## Picking from crystals that contain mercury the crystal closest to a target volume per atom

We look among 14 crystals that contain mercury for one whose volume per atom is 22.738 Å³, to within 0.800 Å³. Each candidate is calculated separately with PBEsol in VASP.

The table lists the known mean atomic mass of each candidate.

| candidate | structure | mean atomic mass (u) |
|---|---|---|
| MgHg2Te3 | P3m1 | 134.7 |
| Li2HgI4 | P-42m | 103.2 |
| Cd3HgS4 | Cmmm | 83.3 |
| CsHgF3 | cubic perovskite | 78.1 |
| LiHgN | half-Heusler | 73.8 |
| HgPb3Te4 | Pm-3m | 166.6 |
| Zn2CdHg3Te6 | P3m1 | 134.2 |
| Cu4Hg2GeSnSe8 | Amm2 | 92.4 |
| Zn3Hg2TeS4 | R3m | 85.3 |
| La2HgSi2Pb | Imm2 | 123.6 |
| Hg5TeSeS3 | Imm2 | 130.6 |
| Hg6TeS5 | P3m1 | 124.3 |
| Zn3HgSe4 | P-43m | 89.1 |
| Ni6AuHg | P-6m2 | 93.7 |

Earlier results for crystals that contain mercury show that those with a higher mean atomic mass mostly have a larger volume per atom. That guides the choice here.

1. Li2HgI4 first. Its volume per atom is 35.243 Å³.
2. Too high. So next a crystal with a lower mean atomic mass: LiHgN, whose mean atomic mass is 73.8 u. It gives 13.337 Å³.
3. A straight line through the last two results puts the target at a mean atomic mass of about 86.4 u. Of the candidates left, Zn3Hg2TeS4 comes nearest, at 85.3 u, and gives 23.133 Å³.

That matches the target of 22.738 Å³, so this crystal is the one, found after three runs.